## Transverse strain of GaAlP2 (P3m1) as a function of strain along [11-20] under uniaxial stress

This search looks for the strain along [11-20] under uniaxial stress at which the transverse strain of GaAlP2 (P3m1) comes to 0.291 %, to within 0.040 %. PBE+D3 calculations, run in GPAW. The available settings are -1.5, -0.75, +0.75 and +1.5 %, and no others can be run.

Starting at +0.75 %: −0.181 %. As a crystal that is stretched in one direction usually shrinks across it, a value that is too low calls for a step toward −1.5 %. That run gives 0.356 %. Next setting −0.75 %, between −1.5 % and +0.75 %. Result: 0.179 %. Between −1.5 % and −0.75 % there is no further setting, and neither hits 0.291 % within tolerance. Best result: −1.5 %, at 0.356 %. Interpolating linearly between the two gives about −1.22 % for the target.

Runs so far, in the order they were carried out:

| strain (%) | transverse strain (%) |
|---|---|
| 0.75 | −0.181 |
| −1.5 | 0.356 |
| −0.75 | 0.179 |